We look for the pressure at which Li2Te (antifluorite) has a band gap of 2.21 eV. A result within 0.01 eV of this counts as a match. All runs use PBEsol in Quantum ESPRESSO. It helps to know from the start that runs are possible only at 0, 1.5, 3 and 4.5 GPa and at no setting in between.

Our first calculation is at 0 GPa, and the result is 2.31 eV. With 1.5 GPa, the next run gives 2.23 eV. We chose this setting because the first run, made at one end of the range, gave a value that was too high, which leaves only the settings on one side.

We are closer now, though not yet there. Continuing the same way to 3 GPa gives 2.17 eV. Here no available setting gives the target. The neighbouring settings 1.5 GPa and 3 GPa give results on either side of 2.21 eV, yet both fall outside the tolerance. The nearest result comes from 1.5 GPa, which gives 2.23 eV. If we draw a straight line between the two results, it meets the target at about 2.0 GPa.